Screening crystals that contain bromine for a target maximum zone-centre phonon frequency without LO shift

Search among 11 crystals that contain bromine for a maximum zone-centre phonon frequency without LO shift of 422.82 cm⁻¹, within 10.00 cm⁻¹. Method: PET-OMAD-S+D3(BJ) in UPET, one candidate per run. Previously calculated volumes per atom of the candidates are as follows.

```
candidate,volume per atom (Å³)
Zn2PBr (R3m),22.0
Rb2GeSnBr6 (P4/mmm),33.6
CsPbIBr2 (Amm2),41.6
Ca2BrCl3 (P-6m2),33.1
Zn2BrCl3 (P-6m2),23.7
Sr2IBr3 (P-6m2),45.7
WPBr (R3m),18.1
Zn2BrN (P3m1),16.8
Cs2Sn2Br3Cl3 (P4mm),34.4
Cd2BrCl3 (P-6m2),29.1
InBr (Cmcm),28.6
```

For crystals that contain bromine, earlier results indicate that maximum zone-centre phonon frequencies without LO shift mostly fall as volumes per atom rise. Candidates are chosen accordingly.

The search begins with Rb2GeSnBr6, which gives 164.76 cm⁻¹.

That is too low. Next comes a crystal with a smaller volume per atom: Zn2BrN, at 16.8 Å³. It gives 599.56 cm⁻¹.

By a linear estimate from the last two results, the target lies at about 23.6 Å³ in volume per atom. Next is Zn2BrCl3 (23.7 Å³): 310.56 cm⁻¹.

From a straight line through the last two points, the target corresponds to a volume per atom of about 21.0 Å³. Zn2PBr, at 22.0 Å³, comes nearest among those left and yields 371.29 cm⁻¹.

Below target. WPBr, whose volume per atom is smaller at 18.1 Å³, gives 398.38 cm⁻¹.

The search ended without a match. The results so far and the search rule place the wanted volume per atom between 16.8 Å³ and 18.1 Å³. No untried candidate falls in that range. The closest result was for WPBr, at 398.38 cm⁻¹.